The aim is to find the share of Ga replaced by In at which GaTe (single layer) has a band gap of 1.567 eV (within 0.007 eV), using PBEsol calculations carried out with GPAW 26.7.0. Only the settings 0, 33.3, 50, 83.3 and 100 % were accessible in the calculations.

The first run, at 0 %, gives 1.533 eV. At the outermost setting the value already fell short of the target, which leaves settings on one side only. Of these, 33.3 % is run next, with a result of 1.563 eV. That is close enough to 1.567 eV, and the search concludes after two runs.